Calculations with PET-MAD-S 1.6+D3(BJ), performed in UPET, are used to find the biaxial strain in the (001) plane that brings the maximum zone-centre phonon frequency without LO shift of AlN (rock salt) to 552.00 cm⁻¹ within 7.00 cm⁻¹. The set of settings for which runs are possible is limited to -3, -2, -1 and 0 %.

A first run at −1 % gives 509.81 cm⁻¹. This value is too low. Since a single run does not show in which direction the setting must be changed, a second calculation is performed at 0 %, which gives 465.95 cm⁻¹.

A straight line through the last two results reaches the target at about −2.0 %. The nearest available setting, −2 %, gives 554.24 cm⁻¹. The target value, 552.00 cm⁻¹, is thus reached within the tolerance, and the search was stopped.